The question is which of 12 crystals that contain strontium has a bulk modulus within 5 GPa of 39 GPa. SevenNet-l3i5 calculations in SevenNet 0.13.0 are done for one candidate at a time. The following table gives the mean nearest-neighbour distance of every candidate. These values come from earlier calculations.

```
candidate       structure  mean nearest-neighbour distance (Å)
Sr4ScNbO8            C2/m                                 2.16
SrCaHf2O6            Imm2                                 2.15
Sr2HfTiO6            Amm2                                 2.09
Sr2FeBiO6          P4/mmm                                 2.18
SrBiSbO6             P312                                 2.10
Sr2PtSO6             C2/m                                 1.90
Sr2Li2SeSF2          P4mm                                 2.50
SrMgGe       half-Heusler                                 3.06
SrFeCO2            P4/mmm                                 2.09
SrEuTi2O6           Fm-3m                                 2.13
Sr2TaSnO6            C2/m                                 2.14
Sr2PdSe3             Immm                                 2.70
```

Earlier results for crystals that contain strontium show that those with a larger mean nearest-neighbour distance mostly have a lower bulk modulus. This was used to guide the choice. Sr4ScNbO8 is calculated first. Its bulk modulus is 115 GPa. The value exceeds the target. Next is Sr2PdSe3, whose mean nearest-neighbour distance is larger, at 2.70 Å. The result is 45 GPa. Because the result is too high, SrMgGe is calculated next, as its mean nearest-neighbour distance of 3.06 Å is larger. It gives 39 GPa. Since the result agrees with 39 GPa, this crystal is the one that was looked for.